Adjusting the pressure until NbC (rock salt) has the required lattice parameter a

Which pressure puts the lattice parameter a of NbC (rock salt) at 4.493 Å, within 0.002 Å? Calculations with RPBE in VASP settle it. Runs are only available at 0, 1.5, 3 and 6 GPa.

I started at 3 GPa and got 4.486 Å. Since pressure usually shortens the lattice parameters and the value so far is too low, 0 GPa is the next setting to try. It gives 4.501 Å. The last two runs, joined by a straight line, put the target near 1.6 GPa. The closest available, 1.5 GPa, gives 4.493 Å. That is close enough, so the search stops after three runs.